At which biaxial strain in the (001) plane does the mean nearest-neighbour distance of NaPN2 (I-42d) reach 1.871 Å, within 0.002 Å? Calculations with PBEsol in SIESTA answer this. The settings available for runs are 0, +1.5, +3 and +4.5 %, and no others.

We start at 0 %. The result is 1.843 Å.

The value so far is too low. We know that stretching a crystal usually moves its atoms apart. This points to +3 % as the next setting. It gives 1.870 Å. This falls within the tolerance of the target value, 1.871 Å. The search ends after two runs.